Screening of crystals of space group Cmmm that contain oxygen for a target band gap

Calculations with AM05 in VASP 6.6.1 are made, candidate by candidate, to find which of 8 crystals of space group Cmmm that contain oxygen reaches a band gap of 1.054 eV within 0.030 eV.

Earlier calculations give the volume per atom of every candidate, as listed in the following table.

| candidate | volume per atom (Å³) |
|---|---|
| HfSiO4 | 10.1 |
| HfTiSi2O8 | 9.6 |
| ZrSiGe2O8 | 9.9 |
| TiSiO4 | 9.1 |
| TiSiGe2O8 | 9.4 |
| HfSiGe2O8 | 9.8 |
| SiGe2SnO8 | 9.8 |
| ScNbO4 | 12.0 |

The choice is guided by earlier results for crystals of space group Cmmm that contain oxygen, in which a larger volume per atom mostly came with a larger band gap.

The search starts with ScNbO4, which gives 1.959 eV.

A smaller volume per atom is sought because the last value is too high. The candidate ZrSiGe2O8 (9.9 Å³) is taken and gives 2.082 eV.

Contrary to the rule of thumb, the value for ZrSiGe2O8 lies further from the target. The volume per atom is therefore not the only factor, and the search goes on. With the result too high, TiSiO4 is calculated next, as its volume per atom of 9.1 Å³ is smaller. The value obtained is 1.058 eV.

This crystal is therefore the one sought, and the search ends after three runs.